We want the volume per atom of GaIn3TeSe3 (P3m1) to equal 29.238 Å³, within 0.020 Å³. The setting we vary is the strain along [1-100] under uniaxial stress. Each run is a PBE+D3(BJ) calculation in VASP 6.6.1. Only the following settings can be chosen for a run: -3.6, -2.4, -1.2 and 0 %.

The first run is at 0 %. It gives 29.388 Å³.

The current value is too high. Here the physics helps, since stretching a crystal usually gives it more volume. The next setting is therefore -1.2 %. It gives 29.233 Å³.

This result is within the tolerance. No more runs are needed.

If we interpolate between the runs, we can go one step further. Exactly 29.238 Å³ would be reached near -1.16 %.